# Selecting one of the crystals that contain phosphorus by its formation energy

To find a formation energy of -0.33 eV/atom, within 0.04 eV/atom, among 13 crystals that contain phosphorus, I ran PBEsol calculations in VASP for one candidate after another.

Earlier calculations provide the volume per atom for every candidate, as shown in the following table.

```
candidate             volume per atom (Å³)
InAu2As2P (P3m1)                    23.909
In3SbP2 (C222)                      28.241
Ag2PbAsP (P4mm)                     23.465
Zn2Ni2AsP (P4mm)                    13.090
MgZn2AsP (P3m1)                     17.858
Ru2P (antifluorite)                 13.786
Al5SbP2N2 (R3m)                     17.131
CaAuP (half-Heusler)                21.440
Li4Zn4As3P (P-43m)                  16.508
Al2Ga4AsP5 (P1)                     20.602
BiP6 (C2/m)                         18.482
Al3B3PN5 (Cm)                       10.335
Cu6AsPO8 (P23)                      10.919
```

For crystals that contain phosphorus, previous results indicate that the volume per atom and the formation energy tend to rise together: where the volume per atom is larger, the formation energy is mostly higher as well. This informs the order of candidates. The first candidate is In3SbP2, with a calculated formation energy of -0.12 eV/atom. The value is too high. Moving to a smaller volume per atom, the next candidate was Ag2PbAsP, with 23.465 Å³, and it gave 0.24 eV/atom. For Ag2PbAsP, the outcome departed from the target instead of approaching it, indicating that the volume per atom is only a rough guide. Since the result is above the target, I chose a crystal with a smaller volume per atom, namely Li4Zn4As3P (16.508 Å³), which gave -0.51 eV/atom. A linear estimate from the last two results points to a volume per atom near 18.178 Å³. The closest remaining candidate is BiP6, at 18.482 Å³, which gives 0.15 eV/atom. Draw a straight line through the last two points. It reaches the target at a volume per atom of roughly 17.046 Å³. Al5SbP2N2, at 17.131 Å³, is the closest match left. It gives -0.43 eV/atom. A linear estimate from the last two points places the target near a volume per atom of 17.364 Å³. The closest remaining candidate is MgZn2AsP, at 17.858 Å³, which yielded -0.34 eV/atom. With this result, the crystal sought has been found, after six runs.